Searching crystals of space group R3m for a target shear modulus

The goal is a shear modulus of 26.1 GPa, within 4.0 GPa, among 15 crystals of space group R3m. We calculate candidates one by one with PET-OMAD-S in UPET 0.3.1. The following table gives the mean nearest-neighbour distance of the candidates, taken from earlier calculations.

| candidate | mean nearest-neighbour distance (Å) |
|---|---|
| ZrHf2N4 | 2.10 |
| YSc4In2N7 | 2.27 |
| Al2NiCu | 2.46 |
| In3AgAu2 | 2.76 |
| HfTi2Ta2Si5 | 2.54 |
| ZnAl4As4S | 2.40 |
| Mg5SeS4 | 2.46 |
| HfWSiC | 2.28 |
| CsLaAsCl | 3.11 |
| Si3Sn2C5 | 1.95 |
| NaScTeS | 2.75 |
| TaNbVC2 | 2.13 |
| TaVMo2C4 | 2.13 |
| Li3Zr2Ir3B | 2.22 |
| Al4GaP5 | 2.36 |

For crystals of space group R3m, earlier results link a larger mean nearest-neighbour distance to a lower shear modulus in most cases, and we pick candidates accordingly.

First comes Al4GaP5, with a result of 43.2 GPa. Too high, so we pick Al2NiCu, with a larger mean nearest-neighbour distance of 2.46 Å, and get 38.0 GPa. Fitting a straight line to the last two results gives about 2.69 Å for the mean nearest-neighbour distance. The closest candidate left is NaScTeS (2.75 Å), which yields 26.5 GPa. This crystal matches the target of 26.1 GPa, and the search ends.